I want to find, among 11 crystals of three elements, one with a minimum direct gap of 0.453 eV, within 0.080 eV. I compute the candidates one after another with PBE in Elk 10.4.9. I took the crystal structures from a previous relaxation with LDA.

The mean atomic mass is already known for each candidate:

| candidate | structure | mean atomic mass (u) |
|---|---|---|
| In3AsP2 | Imm2 | 80 |
| LiZnSb | P6_3mc | 65 |
| Ga3As2P | I-4m2 | 65 |
| CuSbCl4 | P2/m | 55 |
| K2SnCl6 | Fm-3m | 46 |
| TiSnO4 | Cmmm | 38 |
| Al3InN4 | Pm-3m | 31 |
| Al6As5P | P3m1 | 47 |
| TiSnO3 | cubic perovskite | 43 |
| BaSrO2 | R-3m | 64 |
| NaCdP | P6_3mc | 55 |

Guide for the search: among crystals of three elements, earlier results show that a higher mean atomic mass mostly comes with a smaller minimum direct gap.

1. My first calculation is for CuSbCl4. It gives 1.098 eV.
2. Too high. The next candidate has a higher mean atomic mass: LiZnSb (65 u). The result is 0.510 eV.

This is the crystal sought. The search is complete.